The workflow calculates the band gap of 10 crystals of space group P3, one at a time. It stops when a result lies within 0.100 eV of 2.117 eV. The calculations use PBE in VASP. The table below gives the known formation energy of each candidate. The values are taken from earlier calculations.

```
candidate   formation energy (eV/atom)
GeSn3O8                          −1.36
Si2GePbO8                        −1.89
Ge7Sn5                            0.07
Si2GeSnTe8                        0.19
Si2GeSnSe8                       −0.10
Ta3Cr2WC6                         0.05
Si2GeCO8                         −1.98
LaYBr3Cl3                        −2.18
Si5SnPbC5                         0.35
Si2GeSnS8                        −0.24
```

Earlier results cover crystals of space group P3. They show that a higher formation energy mostly comes with a smaller band gap. The workflow uses this to pick candidates. The first candidate is Si2GeSnTe8. Its band gap comes out as 0.000 eV. The value is too low. GeSn3O8 is calculated next, because its formation energy of −1.36 eV/atom is lower. The result is 2.053 eV. This is the crystal the search was looking for. It was found after two runs.